## Reaching a target lattice parameter c in KScNb2O6 (P4/mmm) by adjusting the pressure

We want to find the pressure at which KScNb2O6 (P4/mmm) has a lattice parameter c of 7.885 Å, give or take 0.010 Å. To find it, we run MACE-MPA-0 calculations in MACE. The available settings are limited to 0, 5, 10, 15 and 20 GPa.

The first calculation is done at 0 GPa. It comes out at 8.006 Å.

Our current value is too high, and pressure usually shortens the lattice parameters. The search therefore moves to 10 GPa, which gives 7.887 Å.

The result is close enough to the target, so we are done after two runs.